Among 8 crystals that contain silicon, which one has a longitudinal speed of sound equal to 7.7 km/s, to within 0.2 km/s? We answer this by calculating the longitudinal speed of sound of candidates in turn, using MACE-MPA-0 in MACE. From earlier calculations, the volume per atom of each candidate is already known, as listed below.

| candidate | structure | volume per atom (Å³) |
|---|---|---|
| TaSiN2 | P3m1 | 11.208 |
| PdPt3Si4 | Pmc2_1 | 15.084 |
| LiTbSi | half-Heusler | 20.452 |
| MgAg2SiSe4 | I-4 | 25.870 |
| NiWSi2 | P4/mmm | 12.752 |
| SiGe2SnO8 | Pm | 9.975 |
| MnSiCO | Cm | 11.902 |
| SiGe5Sn4 | Imm2 | 27.433 |

In earlier results for crystals that contain silicon, those with a larger volume per atom have mostly had a lower longitudinal speed of sound, so we choose candidates with this in mind.

The search opens with PdPt3Si4, which gives 4.9 km/s. That is too low, so we turn to a crystal with a smaller volume per atom: TaSiN2, whose volume per atom is 11.208 Å³. It gives 6.2 km/s. The target has not been reached, and so the next choice is SiGe2SnO8, with a smaller volume per atom (9.975 Å³). This gives 8.1 km/s. After three runs, the position is as follows. The search rule and the values already obtained place the wanted volume per atom between 9.975 Å³ and 11.208 Å³, yet no remaining candidate lies within those limits. The nearest we came was SiGe2SnO8, with 8.1 km/s.